Calculations with MS2 in VASP 6.6.1 were made, one candidate at a time, to find which of 9 crystals of four elements reached a band gap of 3.3 eV, within 0.1 eV. The crystal structures had been relaxed with PBEsol before these calculations were made. For all candidates, the mean atomic mass had already been established. It is listed below.

```
candidate   structure  mean atomic mass (u)
Mg4TeSeS2         R3m                    46
AlGaInSb3        Imm2                    96
KBa2Ta3O9       P-3m1                    67
NaIn2AgS4        C2/m                    61
Al3NiPtIr        P4mm                    88
LaCeFe2Si2       P4mm                    74
Zr2TiTaSi4       Pmm2                    65
La2MgGeO6      P4/mmm                    47
MgAg2SiSe4        I-4                    73
```

Among crystals of four elements, earlier results had shown that a higher mean atomic mass was mostly accompanied by a smaller band gap. I used this to choose the next candidate.

1. For the first candidate, MgAg2SiSe4, the calculation gave a band gap of 1.5 eV.
2. The result was too low. A candidate with a lower mean atomic mass was therefore chosen, La2MgGeO6 at 47 u, and it gave 3.3 eV.

The search therefore ended with this crystal, which came within the tolerance of the target.